At which biaxial strain in the (001) plane does the minimum direct gap of CdP2 (Pna2_1) reach 1.532 eV, within 0.010 eV? Calculations with PBEsol in the unnamed code are used to answer this question. Within this study, a crystal can be computed at -2.4, -1.2, 0, +1.2 and +2.4 % only.

Starting at 0 % gives a value of 1.669 eV.

The value exceeds the target. Since one point alone gives no direction, a further run follows at +2.4 %, yielding 1.732 eV.

The step took the value further from the target, so −1.2 %, on the opposite side, is tried next. It returns 1.619 eV.

Direction correct, distance too short: the next run goes on to −2.4 % and gives 1.535 eV.

With this result inside the tolerance, the search is complete after four runs.